## Choosing the biaxial strain in the (0001) plane for a set in-plane stress in Al2SbAs (R3m)

This search looks for the biaxial strain in the (0001) plane that gives Al2SbAs (R3m) an in-plane stress of 1.489 GPa ± 0.200 GPa. The runs are made with PBE in GPAW. Results can be obtained at -1.5, -0.75, +0.75 and +1.5 % only.

At -0.75 %, the first calculation gives -0.906 GPa. So far the value is too low. It is known that more stretching needs more tensile stress. This points to +1.5 % as the next setting. The result is 1.811 GPa. The target lies somewhere between the runs at -0.75 % and +1.5 %. Next comes a run at +0.75 %, which gives 0.954 GPa. No setting meets the target. The target 1.489 GPa falls between the results for +0.75 % and +1.5 %, which are neighbours. Both miss the tolerance. The nearer one is +1.5 %, at 1.811 GPa. Linear interpolation gives about +1.22 %.